Finding the share of Ga replaced by Si that gives Ga2InAs2P (P3m1) a chosen lattice parameter a

Using PBE in the unnamed code, I searched for the share of Ga replaced by Si at which Ga2InAs2P (P3m1) has a lattice parameter a of 4.1410 Å, with a tolerance of 0.0020 Å. For this part of the report, the only settings that could be modelled were 0, 5.56, 12.5 and 25 %.

The first run, at 5.56 %, gives 4.1173 Å.

This is too low, and one run does not show which way to go, so a second run was made at 12.5 %. It gives 4.1190 Å.

Since the last step did not go far enough, the next run was at 25 %, further on. The result is 4.1413 Å.

As this falls within the tolerance, no further runs were needed.